The study seeks the pressure at which ScAg4 (I4/m) has a lattice parameter a of 6.4113 Å, within 0.0060 Å. We run PBEsol in SIESTA 5.4.2 to find it. Runs are available at 0, 2, 4, 6 and 8 GPa and at no other setting.

Our first run uses 0 GPa and returns 6.5106 Å.

The value so far is too high. Since pressure usually shortens the lattice parameters, the search moves to 4 GPa, which gives 6.4409 Å.

Drawing a straight line through the last two results places the target near 5.7 GPa. We take 6 GPa, the nearest setting we can use, and obtain 6.4150 Å.

The value is close enough to the target, so the search concludes after three runs.

The following table records all runs of this study in the sequence in which we perform them.

| pressure (GPa) | a (Å) |
|---|---|
| 0 | 6.5106 |
| 4 | 6.4409 |
| 6 | 6.4150 |